Problem: at which pressure does the band gap of TaSbCl8 (Cmmm) reach 2.01 eV, to within 0.01 eV? We answer this with HSE06@PBE calculations in GPAW. The crystal structures had been relaxed with PBE+D3(BJ) before these calculations. Keep in mind that calculations are available only at 0, 0.5, 1, 1.5 and 2 GPa, so the answer has to be one of these settings.

At 1.5 GPa, the first calculation yields 1.94 eV.

Too low. To learn which direction helps, we make a second run at 0.5 GPa and obtain 2.01 eV.

The target is met within the tolerance, and the search is complete.